## Finding the share of In replaced by Al that gives In2O3 (Pbcn) a chosen formation energy

We want the formation energy of In2O3 (Pbcn) to come to -2.356 eV/atom, within 0.070 eV/atom, and ask which share of In replaced by Al achieves this. The answer comes from PBE calculations in GPAW 26.7.0. Only the settings 0, 37.5, 62.5, 75 and 100 % are open to calculation, and no values in between can be tried.

We begin at 0 % and obtain -1.516 eV/atom. Starting at an end of the range gave a value that was too high. That leaves a single direction to search in, and the next choice is 62.5 %. It yields -2.328 eV/atom. The search is finished, since this value is close enough to -2.356 eV/atom. It took two runs.